**Tuning the band gap of Si4SnC5 (R3m) by biaxial strain in the (0001) plane**

At which biaxial strain in the (0001) plane does Si4SnC5 (R3m) have a band gap of 1.869 eV, within 0.009 eV? This is determined with GFN1-xTB calculations in tblite. The available settings are limited to -1, -0.5, 0, +0.5 and +1 %. No other values can be run.

A first calculation at -0.5 % yields 1.779 eV. The result falls short of the target. A second run at 0 %, to find the direction, gives 1.826 eV. A straight line through the last two runs reaches the target near +0.46 %. The nearest available setting, +0.5 %, gives 1.870 eV. This is close enough to 1.869 eV. The search is complete.